### Adjustment of the share of S replaced by Se to reach a chosen maximum zone-centre vibration frequency for K2S (antifluorite)

Target: a maximum zone-centre vibration frequency of 178.14 cm⁻¹ for K2S (antifluorite), within 2.00 cm⁻¹. The setting varied is share of S replaced by Se, and each run is carried out with PBEsol in Quantum ESPRESSO 7.5. The workflow supports runs at the following settings only: 0, 25, 50, 75 and 100 %.

The first run, at 0 %, gives 188.53 cm⁻¹. The first run used a setting at the end of the available range, and its result was too high. Only settings on one side therefore remain, and the next to try is 50 %, which gives 169.51 cm⁻¹. The last two runs, joined by a straight line, point to about 27 %. Running at the nearest available setting, 25 %, gives 178.76 cm⁻¹. With this value inside the tolerance, the workflow finishes.